**Screening crystals of three elements by bulk modulus**

Among 9 crystals of three elements, which one reaches a bulk modulus of 45.99 GPa, within 8.00 GPa? We calculate the bulk modulus with PBEsol in VASP, candidate by candidate. For each candidate, earlier calculations provide the volume per atom. These values are collected below.

| candidate | structure | volume per atom (Å³) |
|---|---|---|
| Al3GaO6 | R3 | 8.84 |
| CsBiTe2 | R-3m | 39.73 |
| Al4NiOs3 | Im-3m | 13.11 |
| Mg2CdS3 | I-4m2 | 23.25 |
| SrCa2P2 | P-3m1 | 27.77 |
| Co2AgMo | P4/mmm | 12.74 |
| NaSrP | P4/nmm | 32.09 |
| Si2Ge3Sn | Cm | 23.69 |
| BaSrH4 | P4/mmm | 18.36 |

Earlier results on crystals of three elements help here. Where the volume per atom is larger, the bulk modulus is mostly lower. The next candidate is chosen on this basis.

First candidate: Si2Ge3Sn, with a bulk modulus of 68.52 GPa. Too high. The next choice is SrCa2P2, whose volume per atom is larger, at 27.77 Å³. Its result is 43.61 GPa. The target was 45.99 GPa. This crystal meets it, so the search stops here.